Finding the biaxial strain in the (001) plane that gives Ti2CdPb (Pmmm) the wanted density

I want to know at what biaxial strain in the (001) plane the density of Ti2CdPb (Pmmm) comes to 8.99 g/cm³, within 0.02 g/cm³, and I determine this from r2SCAN+rVV10 calculations run in the unnamed plane-wave code. I can run the calculation at -1.5, -0.75, 0, +0.75 and +1.5 % and at no other setting.

My first setting was -1.5 %, which gives 9.15 g/cm³. Status: the value is too high. From physics, stretching a crystal usually lowers its density. I therefore ran -0.75 % next, which returned 9.07 g/cm³. A straight line through the last two runs reaches the target at about 0.00 %. The nearest available setting is 0 %, which gives 8.98 g/cm³. 0 % meets the target with 8.98 g/cm³, so the search ends after three runs.

The table below lists every run described above, in the order I made them.

```
strain (%)  density (g/cm³)
-1.5                   9.15
-0.75                  9.07
0                      8.98
```